# Search over strain along [0001] under uniaxial stress for a target band gap of TeO3 (R-3c)

Calculations with HSE06 in VASP were used to find the strain along [0001] under uniaxial stress giving TeO3 (R-3c) a band gap of 2.81 eV, within 0.02 eV. The crystal structures had been relaxed with r2SCAN beforehand. No runs were possible between or beyond the listed settings, which were -1.5, 0, +1.5 and +3 %.

The run at +3 % came first and gave 2.67 eV. After the first run at an extreme setting gave a value that was too low, the search was limited to settings on one side. The result for 0 % was 2.91 eV. From the last two runs, a linear estimate pointed to about +1.2 %. At +1.5 %, the nearest setting available, the result was 2.80 eV. This was close enough to 2.81 eV, and the search was closed after three runs.